**Selection of a crystal with a chosen formation energy from crystals that contain titanium**

The goal is a crystal with a formation energy of -2.79 eV/atom, within 0.07 eV/atom, from among 14 crystals that contain titanium. Each candidate is computed separately using r2SCAN in VASP 6.6.1. Listed below is the mean atomic mass, already available, for each candidate.

| candidate | mean atomic mass (u) |
|---|---|
| ZrTiW2C4 (C2/m) | 69.4 |
| TiW3 (Ama2) | 149.8 |
| TiZn2Pd (Heusler) | 71.3 |
| TiVGe2 (R-3m) | 61.0 |
| TiCo2Ir (P4/mmm) | 89.5 |
| Ti6C5N (P-3m1) | 30.1 |
| Ti4Mo2CN (P-3m1) | 51.2 |
| Ti2VCN2 (I4mm) | 31.1 |
| Ti2Al3 (R-3m) | 35.3 |
| TiMo2 (CdI2 type) | 79.9 |
| Ti4CN3 (Cmmm) | 30.7 |
| ScTi2CuO6 (I-42m) | 30.0 |
| TiVSi2 (Pmmm) | 38.7 |
| Ti2CN (P-6m2) | 30.4 |

Previous results for crystals that contain titanium relate the two properties. Those with a higher mean atomic mass mostly have a higher formation energy, and this directs the choice. TiCo2Ir is calculated first and gives a formation energy of -0.35 eV/atom. A value above the target calls for a lower mean atomic mass. The choice is ScTi2CuO6, whose mean atomic mass is 30.0 u, and its result is -2.83 eV/atom. This crystal is the one sought, and the search ends.